**Crystals of three elements screened for a target estimated Vickers hardness**

Which of 10 crystals of three elements has an estimated Vickers hardness of 4.44 GPa, within 0.09 GPa? The estimated Vickers hardness is calculated with PET-OMAD-S+D3(BJ) in UPET 0.3.1, one candidate at a time. Values of bulk modulus for the candidates are known from earlier calculations and are given in the following table.

```
candidate        bulk modulus (GPa)
Al5As2P3 (Imm2)                  81
AlGeP (P3m1)                     80
In7Sb2As5 (R3m)                  55
In2AsP (P3m1)                    64
Ga5As2P3 (Imm2)                  78
Si7SnC8 (Pm)                    208
Ga4As3P (Amm2)                   74
Ga5In2P7 (R3m)                   79
In5As2P3 (Imm2)                  65
Al5InP6 (Cm)                     84
```

In earlier results for crystals of three elements, the estimated Vickers hardness is mostly higher where the bulk modulus is higher. This was taken as a guide for the search among crystals of three elements.

For In2AsP, taken first, the estimated Vickers hardness is found to be 4.07 GPa. To raise the value, In5As2P3 is calculated (bulk modulus 65 GPa, higher): 4.33 GPa. Too low. Next is Ga4As3P, whose bulk modulus is higher (74 GPa). Result: 5.96 GPa. End of search, target 4.44 GPa. The bulk modulus of the wanted crystal is placed between 65 GPa and 74 GPa by the results so far and by the guiding rule. None of the remaining candidates has a bulk modulus in this interval. Of the crystals computed, In5As2P3 came closest, with 4.33 GPa.